This search targets a mean nearest-neighbour distance of 2.5319 Å, within 0.0060 Å, for Ga2In2As3P (Pmm2). The variable is the share of As replaced by Sb, and PET-OMat-S calculations in UPET supply each value. We restrict the runs to 0, 16.7, 50, 83.3 and 100 %, and no intermediate settings are computed.

The first run, at 83.3 %, gives 2.6032 Å.

The first value is too high, but the way down is not yet clear. A run at 16.7 % gives 2.5355 Å.

This is within the tolerance of the target value, so the search ends.